The task was to set the biaxial strain in the (0001) plane so that InF3 (R-3c) had a volume per atom of 15.38 Å³, within 0.03 Å³. Calculations with PBEsol in Quantum ESPRESSO answered it. The answer had to come from runs at -1.5, -0.75, 0, +0.75 and +1.5 %. Those were the only settings allowed.

First we tried 0 %. That gave 15.22 Å³. So far the result was too low. It is known that stretching a crystal usually gives it more volume. That pointed to +0.75 % as the next setting. The run gave 15.39 Å³. The result was close enough to the target of 15.38 Å³. The search ended after two runs.